# A band gap to order: picking from crystals of space group P4/mmm that contain fluorine

The goal is a crystal with a band gap of 2.380 eV, within 0.100 eV, from a pool of 12 crystals of space group P4/mmm that contain fluorine. Calculations with rev-vdW-DF2, run in VASP 6.6.1, check the candidates one by one.

The following table lists the mean nearest-neighbour distance of the candidates, known from earlier calculations.

```
candidate	mean nearest-neighbour distance (Å)
K2CdBr2F2	2.5915
K2CdCl2F2	2.5428
Li2MgCuF6	2.1128
ZnSiF6	1.7656
Li2MgCdF6	2.1547
Li2MgHgF6	2.1629
K2CdI2F2	2.6602
Rb2CdCl2F2	2.5815
NiSiF6	1.7403
MgSiF6	1.7522
CdSiF6	1.8489
Na2CdCl2F2	2.4896
```

Earlier results for crystals of space group P4/mmm that contain fluorine show that those with a larger mean nearest-neighbour distance mostly have a larger band gap. This guides the choice of the next candidate. For CdSiF6, the first candidate, the result is 0.000 eV. That is too low, so the next candidate should have a larger mean nearest-neighbour distance: Na2CdCl2F2, at 2.4896 Å. It gives 2.949 eV. That is too high, so the next candidate should have a smaller mean nearest-neighbour distance: Li2MgCdF6, at 2.1547 Å. It gives 2.315 eV. This crystal meets the target, and the search stops here.